Calculations with Tersoff, performed in LAMMPS 22 Jul 2025, are used to determine the biaxial strain in the (0001) plane at which the mean nearest-neighbour distance of Si3Ge (R3m) equals 2.3480 Å to within 0.0030 Å. Within this study, a crystal can be evaluated at -3, -1.5, 0, +1.5 and +3 % only.

The initial setting is 0 %. This gives 2.3640 Å. So far the value is too high. It is known that stretching a crystal usually moves its atoms apart. The search therefore moves to -3 %, and the result is 2.3335 Å. A straight line through the last two results reaches the target at about -1.6 %. The nearest available setting, -1.5 %, gives 2.3498 Å. The target of 2.3480 Å is thereby met within the tolerance, and the search stops here.